For ZrTaWN3 (P3m1), the aim is a mean nearest-neighbour distance of 2.158 Å within 0.002 Å. The pressure is varied, and each setting is calculated with PET-OMAD-S in UPET. The calculations are restricted to the following settings: 0, 5, 10 and 20 GPa.

A first calculation at 0 GPa gives a value of 2.180 Å. Because pressure usually brings the atoms closer together, a result that is too high tells us which side of the range to try next. We therefore choose 5 GPa and obtain 2.169 Å. Drawing a straight line through the two most recent points gives roughly 10.0 GPa for the target. The closest setting we can use is 10 GPa, and it yields 2.158 Å. This is within the tolerance of the target, so the search ends here.